Using HSE06@PBE in GPAW 26.7.0, candidates among 10 crystals that contain gallium are calculated one by one until one has a band gap within 0.05 eV of 2.15 eV. All structures come from an earlier relaxation with PBEsol, a different method. The table gives the known mean atomic mass of the candidates:

```
candidate          mean atomic mass (u)
Ga3SbAs2 (C2)                        80
AlGa4InN6 (P3m1)                     42
GaH3 (Fd-3m)                         18
YGaIn4N6 (P-3m1)                     58
MgGa2SnN4 (Pm)                       42
Al5Ga5C6N2 (P3m1)                    32
AlGa2InSb4 (Pmm2)                    96
ZnGa6SiN8 (P-42m)                    39
AlGa2InP4 (Amm2)                     51
Al5GaSbAs5 (Pm)                      58
```

To choose the next candidate, use the trend seen earlier for crystals that contain gallium: those with a higher mean atomic mass mostly have a smaller band gap. Starting with YGaIn4N6, the result is 1.52 eV. Below the target: a lower mean atomic mass is needed, and ZnGa6SiN8, at 39 u, gives 3.13 eV. Next comes AlGa2InP4, whose mean atomic mass of 51 u is nearest to 51 u, where a straight line through the last two results reaches the target. It gives 1.88 eV. Since the value is too low, the search moves to a lower mean atomic mass. The choice is AlGa4InN6 (42 u), which gives 2.19 eV. This is the crystal that was looked for, so the search ends here.